The question is at which strain along [010] under uniaxial stress the density of states near the Fermi level of FeCoB2 (Pmn2_1) reaches 0.609 states/eV per atom, to within 0.005 states/eV per atom. We answer it by calculation with PBEsol in GPAW. The calculations are limited to a fixed set of settings, namely -3, -1.5, 0, +1.5 and +3 %, and no values in between are available.

The first run, at 0 %, gives 0.627 states/eV per atom.
We are too high, but one run does not show which direction lowers the value. A second run at +1.5 % gives 0.607 states/eV per atom.
That lies within the tolerance of the target, so the search ends here.